Task: search 8 crystals that contain magnesium for an elastic constant C12 of 76.94 GPa within 2.00 GPa, running MACE-MPA-0 in MACE 0.3.16 for one candidate at a time. Start from mean nearest-neighbour distance, known for each candidate from earlier calculations.

| candidate | structure | mean nearest-neighbour distance (Å) |
|---|---|---|
| Mg2CdAs2 | P-4m2 | 2.74 |
| LiMgAuSn | F-43m | 2.90 |
| MgGeSn2O6 | R3 | 2.11 |
| Mg3ZnSe4 | P-6m2 | 2.58 |
| Mg3Zn2CdSe6 | P31m | 2.55 |
| MgSeO | R3 | 1.97 |
| Mg2HgO3 | P-3m1 | 2.19 |
| Ca2MgO3 | P-3m1 | 2.31 |

Earlier results for crystals that contain magnesium show that a larger mean nearest-neighbour distance mostly goes with a lower elastic constant C12. This guides the choice.

The first candidate is Mg3ZnSe4, with an elastic constant C12 of 55.74 GPa. Too low, so the next pick has a smaller mean nearest-neighbour distance: Ca2MgO3, 2.31 Å, giving 73.31 GPa. A straight line through the last two results puts the target at a mean nearest-neighbour distance of about 2.25 Å. Of the crystals left, Mg2HgO3 comes nearest (2.19 Å), and it gives 83.94 GPa. The results so far and the rule guiding the search place the mean nearest-neighbour distance of the wanted crystal between 2.19 Å and 2.31 Å. No untried candidate lies in this range, so the search ends without a match. The closest result was that of Ca2MgO3, at 73.31 GPa.